The question for In3AsP2 (Cm) is which share of In replaced by Al puts its volume per atom at 25.3 Å³, allowing 0.3 Å³ either way. We find out with PBE calculations in VASP 6.6.1. Only the settings 0, 33.3, 66.7, 83.3 and 100 % were available for the calculations.

We start at 66.7 %, which gives 23.4 Å³. The result falls short of the target, and one run gives no direction, so the next run is at 100 %. It gives 21.7 Å³. A straight line through the last two runs reaches the target at about 29 %. The nearest available setting is 33.3 %, which gives 25.3 Å³. With this result inside the tolerance, we can stop the search.